### A target mean nearest-neighbour distance among crystals of space group R3m

Which of 13 crystals of space group R3m reaches a mean nearest-neighbour distance of 1.9611 Å, within 0.0400 Å? We answer this with MACE-MPA-0+D3(BJ) in MACE 0.3.16, calculating one candidate at a time.

Below, we list the mean atomic mass that is already known for each candidate.

```
candidate    mean atomic mass (u)
Sb2Te2S                    106.16
Bi4Te3S3                   131.49
LiInSe2                     69.93
ScZnAlO4                    28.76
Al3Ga2As3P2                 50.71
Sc2TeSe2                    75.09
Sc2Al2InN5                  32.87
BiSbTe2S                   123.60
MgZn2CdO4                   41.43
AlGaIn3P5                   59.60
ZrHfN2Cl2                   61.44
Cs2CdSeSO6                  53.20
Hg2PbI6                    152.20
```

This trend holds for crystals of space group R3m in earlier results: as the mean atomic mass gets higher, the mean nearest-neighbour distance mostly gets larger. It guides which candidate comes next.

First, we calculate Al3Ga2As3P2 and obtain 2.4041 Å. The result exceeds the target. We pick ScZnAlO4, with a lower mean atomic mass of 28.76 u, and obtain 1.9690 Å. This is the crystal the search looks for, so the search stops.